The objective was a transverse speed of sound of 2.05 km/s, within 0.09 km/s, from one of 11 crystals of space group P4/mmm. Candidates were calculated one after another in VASP 6.6.1 with PBEsol. Known values of the mean atomic mass for the candidates are tabulated below.

| candidate | mean atomic mass (u) |
|---|---|
| CaSnPb2 | 143.3 |
| BaNbPO2 | 58.6 |
| Hg2Pt | 198.8 |
| SrSnTe2 | 115.4 |
| RbZn4As3 | 71.5 |
| TiNbCN | 41.7 |
| NaPbO2 | 65.5 |
| VPd | 78.7 |
| LuAlIn2 | 107.9 |
| LiAsSe2 | 60.0 |
| NaLaZr2O6 | 44.0 |

Among crystals of space group P4/mmm, earlier data showed mean atomic mass and transverse speed of sound mostly moving in opposite directions: a higher mean atomic mass usually meant a lower transverse speed of sound. Candidates were picked accordingly.

The search started with VPd, which gave 3.35 km/s. The value was above the target. CaSnPb2 followed, with a higher mean atomic mass of 143.3 u, and yielded 1.54 km/s. Drawing a straight line through the last two points gave a mean atomic mass of about 125.1 u. SrSnTe2, with 115.4 u, was nearest among those left and yielded 1.93 km/s. A straight-line estimate through the two latest results pointed to a mean atomic mass near 106.8 u. Among the candidates left, LuAlIn2 (107.9 u) was closest. Its result was 2.11 km/s. This crystal fulfilled the target, 2.05 km/s, and the search ended after four runs.